The aim is to find which of 12 crystals that contain nitrogen has an effective hole mass of 1.93 mₑ, within 0.08 mₑ. The effective hole mass is calculated with r2SCAN+D3(BJ) in the unnamed code, one candidate at a time. The table below gives the minimum direct gap of each candidate, taken from earlier calculations.

| candidate | structure | minimum direct gap (eV) |
|---|---|---|
| H4CSN2 | P-42_1m | 4.3 |
| AlBPN | P-6m2 | 1.0 |
| Sc3AlN4 | Pm | 2.0 |
| AgNO2 | Imm2 | 1.9 |
| Y3Sc4N7 | C2/m | 1.0 |
| HgH4C3NCl2 | P-1 | 3.1 |
| Cd2SiGeN4 | I-4 | 2.1 |
| H4CSN2 | P2_1/c | 4.8 |
| Y3AlN4 | Pm | 2.2 |
| H2C4NO | P2_1/c | 3.3 |
| AlN | wurtzite | 5.0 |
| H9C12S2NO | P2_1/c | 2.9 |

Among crystals that contain nitrogen, a larger minimum direct gap has mostly gone together with a larger effective hole mass in earlier results, and the search uses this as a guide.

1. The first calculation, for H4CSN2 (P2_1/c), yields an effective hole mass of 3.34 mₑ.
2. The result lies above the target, so the next choice is H9C12S2NO, with a smaller minimum direct gap of 2.9 eV. This gives 1.92 mₑ.

With a result of 1.92 mₑ, H9C12S2NO meets the target of 1.93 mₑ. The search took two runs.